Matching a required band gap within crystals that contain scandium

Among 12 crystals that contain scandium, a crystal with a band gap of 3.13 eV (tolerance 0.10 eV) is sought. Candidates are calculated one after the other with PBE using VASP 6.6.1.

Values of the mean nearest-neighbour distance are available for all candidates from earlier calculations. They are set out in the following table.

```
candidate   structure  mean nearest-neighbour distance (Å)
Sc5PN4           I4/m                               2.2078
LuScTa2O8        Imm2                               2.0043
Sc2GaInO6       P-3m1                               2.0863
YScAl2O6         P3m1                               2.0324
ScAlBr2Cl4        P-1                               2.4191
Sc6GaN7          Immm                               2.2303
CsScTeSe         Pmm2                               2.8855
ScAlIn2O4       P-3m1                               2.1048
YScO3             R32                               2.1640
YSc4Al2N7        C2/m                               2.1755
Sc2O3            Pbcn                               2.0803
Sc3InN          Pm-3m                               2.4223
```

Earlier results for crystals that contain scandium show that a larger mean nearest-neighbour distance mostly goes with a smaller band gap. This is used to guide the choice of candidates.

A first calculation is made for Sc6GaN7, giving 0.28 eV.

As the value lies below the target, LuScTa2O8 is selected, having a smaller mean nearest-neighbour distance of 2.0043 Å. It gives 3.18 eV.

This crystal is accordingly taken as the one that was looked for, and no further crystals are examined.